# Screening crystals that contain nitrogen for a target effective electron mass

The task is to find, among 10 crystals that contain nitrogen, one with an effective electron mass of 0.155 mₑ, within 0.030 mₑ. Candidates are calculated one after another with LDA in CP2K.

The following table collects the minimum direct gap of the candidates, as obtained in earlier calculations.

```
candidate  structure  minimum direct gap (eV)
Y2ScInN4        Pmmm                    0.527
GaB3AsN3          Cm                    0.541
NaNO3           R-3c                    3.322
AlGaB2N4       P-42m                    3.368
ScInN2        Pmc2_1                    2.347
Y3AlInN5         R3m                    1.322
ScGa5N6         P3m1                    2.123
Sc2GaAsN4         Pm                    1.262
AlB5N6         P-62m                    3.720
ScGaIn2N4         Cm                    1.090
```

The choice is guided by earlier results for crystals that contain nitrogen, in which a larger minimum direct gap mostly goes with a larger effective electron mass.

We start with AlB5N6, which gives 0.926 mₑ. The result is too high. Going to a smaller minimum direct gap leads us to ScInN2 (minimum direct gap 2.347 eV), with a result of 0.374 mₑ. A linear estimate from the last two results places the target near a minimum direct gap of 1.802 eV. The nearest remaining candidate is ScGa5N6 (2.123 eV), which yields 0.213 mₑ. The result lies above the target, so we pick Y3AlInN5, whose minimum direct gap of 1.322 eV is smaller. Its result is 0.375 mₑ. Y3AlInN5 does not follow the rule of thumb, since its result lies further from the target. So the minimum direct gap is not all that counts, and the search continues. Since the result is above the target, the next candidate should have a smaller minimum direct gap. We choose ScGaIn2N4 (1.090 eV), which gives 0.153 mₑ. With this result inside the tolerance, the search stops here, after five runs.